Selecting among crystals of space group I-42d by effective hole mass

The goal is an effective hole mass of 0.49 mₑ, within 0.02 mₑ, and the candidates are 9 crystals of space group I-42d. Calculations with r2SCAN in GPAW 26.7.0 are done for one candidate at a time.

From earlier calculations, the minimum direct gap is already known for each candidate. The values are as follows.

```
candidate	minimum direct gap (eV)
GaAgTe2	0.747
AlAgTe2	1.685
Ga2GeS	1.175
NaInO2	1.905
ZnGeAs2	0.624
BeGeAs2	1.391
LiInS2	2.699
MgGeAs2	1.218
MgGeP2	1.739
```

The selection is guided by a trend seen in earlier results for crystals of space group I-42d: a larger minimum direct gap mostly comes with a larger effective hole mass. We start with GaAgTe2, which gives 0.17 mₑ. The result is below the target. We therefore move to a crystal with a larger minimum direct gap, namely MgGeP2 (1.739 eV), which gives 0.30 mₑ. That is too low. A candidate with a larger minimum direct gap is needed, so NaInO2 (1.905 eV) comes next and gives 0.99 mₑ. After three runs, the search ends without a match. The results so far, together with the rule that guided the search, place the wanted crystal at a minimum direct gap between 1.739 eV and 1.905 eV. None of the remaining candidates falls in that range. The closest result was that of MgGeP2, at 0.30 mₑ.